How to pick, from crystals of four elements, a crystal with a chosen effective hole mass

Our question: among 10 crystals of four elements, which one has an effective hole mass of 2.2 mₑ, to within 0.1 mₑ? Each candidate is calculated separately with PBE in GPAW 26.7.0.

The table below lists the minimum direct gap of each candidate, taken from earlier calculations.

| candidate | structure | minimum direct gap (eV) |
|---|---|---|
| Na4Au2SbAs | Amm2 | 0.4 |
| RbAgIBr | R3m | 2.2 |
| RbNaSn2I6 | P4/mmm | 0.4 |
| LaAl2SbO6 | R3 | 3.4 |
| Mg2Hg2Te3Se | Cm | 0.3 |
| BaSr2AsP | P4mm | 1.3 |
| Al4InBN6 | P3m1 | 1.3 |
| GeSnTeS | Cm | 0.4 |
| Al2CuAuO4 | P-6m2 | 2.1 |
| Mg2ZnCdS4 | P3m1 | 1.9 |

Earlier results for crystals of four elements show that those with a larger minimum direct gap mostly have a larger effective hole mass. We can use this to guide our choice.

The first candidate is RbAgIBr, and its effective hole mass comes out as 0.9 mₑ. The result is below the target. Following the rule of thumb, we move to a larger minimum direct gap and choose LaAl2SbO6 (3.4 eV), which gives 2.2 mₑ. This crystal matches the target closely enough, and the search is complete.